## Tuning the effective hole mass of NaH (rock salt) by share of Na replaced by Li

The aim is to find the share of Na replaced by Li at which NaH (rock salt) has an effective hole mass of 0.479 mₑ, within 0.050 mₑ. Method: r2SCAN in GPAW 26.7.0. Calculations can be done at 0, 25, 50 and 100 % and at no other setting.

A run at 0 % yields 1.539 mₑ. Starting at the extreme setting left a value that is too high. Every remaining setting lies on one side. The next run uses 25 % and gives 1.070 mₑ.

A straight line through the last two runs reaches the target at about 57 %. The nearest available setting is 50 %, which gives 0.735 mₑ. The direction holds, so the next run continues to 100 %. It gives 0.473 mₑ. This is within the tolerance of the target, so the search ends.